The question addressed here is which of 11 crystals that contain zinc reaches a mean nearest-neighbour distance of 2.44 Å, with a tolerance of 0.03 Å. It is answered by calculating the mean nearest-neighbour distance with PBE in SIESTA, candidate by candidate.

The table below gives the known mean atomic mass for every candidate.

```
candidate,structure,mean atomic mass (u)
Li4ZnRh2Pb,R3m,63.3
MgZn5Sn2Te8,P3m1,100.6
Li2ZnGe,Cmcm,38.0
Zn2SbBr,R-3m,83.1
HfZnO3,R32,58.4
Mn2ZnCu,P4/mmm,59.7
Zn4GaAgOs2,R-3m,102.4
ZnAlCo,half-Heusler,50.4
ZnCoO2,R-3m,39.1
Zn4CdO5,R3m,45.4
MgZnNF,P3m1,30.7
```

Among crystals that contain zinc, earlier results indicate that a higher mean atomic mass mostly goes with a larger mean nearest-neighbour distance. The choice of candidates follows this trend.

1. The first candidate is Zn2SbBr, whose mean nearest-neighbour distance comes out as 2.82 Å.
2. With the value too high, ZnAlCo is chosen next for its lower mean atomic mass of 50.4 u. The calculation returns 2.44 Å.

This lies within the tolerance around the target of 2.44 Å, so this crystal is the one sought. The search required two runs.